Using MACE-MPA-0 in MACE 0.3.16, I searched for the biaxial strain in the (001) plane at which HfTiVN3 (I4mm) has a strain normal to the plane of 0.852 %, with a tolerance of 0.080 %. It should be said that runs could only be carried out at -1, -0.5, +0.5 and +1 %, and no intermediate settings were considered.

The first run, at -0.5 %, gives 0.413 %.

It is known that a crystal that is stretched in a plane usually gets thinner across it. As the result up to this point was too low, this pointed towards -1 %, which gave 0.806 %. This is close enough to 0.852 % to meet the tolerance, and so the search ended.